Which of 11 films that contain gallium has an ionisation energy of 5.58 eV, within 0.04 eV? Candidates are calculated one at a time with RPBE in GPAW. Structure relaxation had been done separately with PBEsol.

The band gap of each candidate is known from earlier calculations. The values are listed below.

```
candidate	crystal structure	film	band gap (eV)
Sc2GaN3(10-10)	P-3m1	10.8 Å	1.1
GaIn2As2P(010)	Cm	4.2 Å	1.7
GaP(110)	zinc blende	3.8 Å	2.0
GaAlP2(11-20)	R3m	5.8 Å	0.5
ScGaIn2N4(11-20)	–	7 Å, Ga at the surface	1.5
GaInTe5(100)	I-4	15.9 Å	1.0
GaInN2(010)	Cm	8.4 Å	0.9
GaAlN2(11-20)	–	8 Å, Ga at the surface	2.2
Ga2Te3(11-20)	R-3m	4.1 Å	1.1
AlGa3O6(100)	–	12 Å, Al at the surface	2.6
GaN(001)	–	8 Å, Ga at the surface	0.5
```

The choice of candidates is guided by earlier results for films that contain gallium. In these, the ionisation energy is mostly higher when the band gap is larger. Starting with AlGa3O6(100), the result is 6.73 eV. Too high a result calls for a smaller band gap. The candidate ScGaIn2N4(11-20), at 1.5 eV, gives 5.56 eV. This value is within the tolerance. The search ends with this crystal, after two runs.